# TaC (rock salt): matching a target lattice parameter b by adjusting the share of Ta replaced by V

Our aim is a lattice parameter b of 3.0763 Å for TaC (rock salt), within 0.0100 Å. The setting to vary is the share of Ta replaced by V, and each run is a PET-MAD-S 1.6 calculation in UPET 0.3.1. Runs can be done at 0, 33.3, 66.7 and 100 %, but not at any setting in between or beyond.

A first calculation at 100 % yields 2.9289 Å. Starting at one end of the range gave a value below what we want. From here the search can only go one way, so we try 66.7 %. The result is 2.9981 Å.

A straight line through the last two runs reaches the target at about 29 %. The nearest available setting is 33.3 %, which gives 3.0772 Å. That is close enough to the target of 3.0763 Å, so the search ends after three runs.